The question addressed here is which thickness of a film with (110) faces brings the mean nearest-neighbour distance of AlN (zinc blende) to 1.872 Å, to within 0.001 Å, and it is answered by a series of MEAM calculations with LAMMPS. Only the settings 4.6, 9.2, 13.8 and 18.5 Å are admissible in the runs, which means that the search proceeds over these values alone.

At 9.2 Å, the starting point of the search, the result is 1.875 Å. The result lies above the target. One run alone does not reveal the direction in which to move, so we try 18.5 Å next and obtain 1.883 Å. The direction of the last step proved wrong, so a run on the other side, at 4.6 Å, follows. It gives 1.871 Å. With this value inside the tolerance, the search is complete after three runs.